Which share of Te replaced by Se brings the density of NaSc2AgTe4 (P4/mmm) to 5.579 g/cm³, give or take 0.020 g/cm³? The calculations below, done with PBE in VASP 6.6.1, settle it. The available runs are at 0, 25, 50, 75 and 100 %, and computing at any other setting was not possible.

I began at 0 % and got 5.647 g/cm³. With the first run at the end of the range already too high, the search could only move one way. Running 50 % gave 5.412 g/cm³. Drawing a straight line through the last two points puts the target near 14 %. At 25 %, the closest setting available, the result is 5.526 g/cm³. In the end no available setting works. The target, 5.579 g/cm³, lies between the results of the neighbouring settings 0 % and 25 %, and both fall outside the tolerance. 25 % is closest, at 5.526 g/cm³, and a straight-line estimate between the two puts the target near 14 %.